The aim was to find the share of Ge replaced by Si at which the density of Ge3N4 (Fd-3m) came to 4.67 g/cm³, within 0.09 g/cm³. The runs used PBEsol in Quantum ESPRESSO 7.5. Only a fixed set of settings was available for the simulations: 0, 33.3, 66.7, 83.3 and 100 %.

Starting at 100 %, the calculation returned 4.01 g/cm³.
An extreme setting opened the search and produced a value below the target. The next step therefore went the only way left, to 83.3 %, where the result was 4.50 g/cm³.
Since the last step had not gone far enough, a run at 33.3 % followed. It gave 5.79 g/cm³.
The target was bracketed by 33.3 % and 83.3 %. A run at 66.7 %, in between, gave 4.96 g/cm³.
No setting hit the mark. The neighbours 66.7 % and 83.3 % bracketed 4.67 g/cm³, yet both missed by more than the tolerance allowed. Of the two, 83.3 % came closest, with 4.50 g/cm³, and a straight line through both results crossed the target near 77 %.